Target lattice parameter c for TiSe5 (Cmcm): search over pressure

The aim is to find the pressure at which TiSe5 (Cmcm) has a lattice parameter c of 12.05 Å, to within 0.01 Å. Calculations use r2SCAN+D3(BJ) in VASP. Runs are possible only at 0, 0.5, 1 and 1.5 GPa, so the answer is limited to these settings.

At 0 GPa, the first result is 12.14 Å. So far the result is too high. It is known that pressure usually shortens the lattice parameters. This points to 0.5 GPa as the next setting, which yields 12.09 Å. Drawing a straight line through the last two points gives about 0.90 GPa. The nearest setting we can use, 1 GPa, yields 12.05 Å. That meets the target of 12.05 Å within the tolerance. The search ends after three runs.